The search covers 9 crystals of two elements and seeks a band gap of 0.8 eV, within 0.1 eV. The band gap of each candidate is calculated separately with PBE+D2 in Quantum ESPRESSO. The crystal structures used in these calculations had previously been relaxed with PBE+D3(BJ).

For all candidates, the mean atomic mass is already available, as listed below.

```
candidate,mean atomic mass (u)
SiS2 (Ibam),31
MoS2 (R3m),53
GeS2 (P4_2/nmc),46
TiTe2 (CdI2 type),101
YCl (R-3m),62
SnS2 (CdI2 type),61
GeSe2 (CdI2 type),77
TiSe2 (CdI2 type),69
MoSe2 (P6_3/mmc),85
```

Among crystals of two elements, a higher mean atomic mass mostly goes with a smaller value of band gap, according to earlier results. The search makes use of this.

The calculation for GeS2, taken first, yields 1.0 eV. To bring the value down, the next candidate is MoS2, with a higher mean atomic mass of 53 u. Its result is 0.8 eV. With this result the search for a crystal matching 0.8 eV is complete.